We determine the biaxial strain in its plane at which BiSbSe3 (single layer) has an ionisation energy of 5.432 eV. The tolerance is 0.020 eV. Calculations use PBEsol as implemented in GPAW. Calculations are available only at -2, -1, 0, +1 and +2 %.

We begin with 0 %, which gives 5.617 eV. This is above the target. We probe a second setting, -1 %, to find the trend. The result is 5.542 eV.

The last two runs define a straight line. This line meets the target at about -2.5 %. We use -2 %, the nearest available setting, and obtain 5.419 eV. The target is met at -2 %, with 5.419 eV. The search used three runs in total.

All runs are listed below in the order in which they were made.

| strain (%) | ionisation energy (eV) |
|---|---|
| 0 | 5.617 |
| -1 | 5.542 |
| -2 | 5.419 |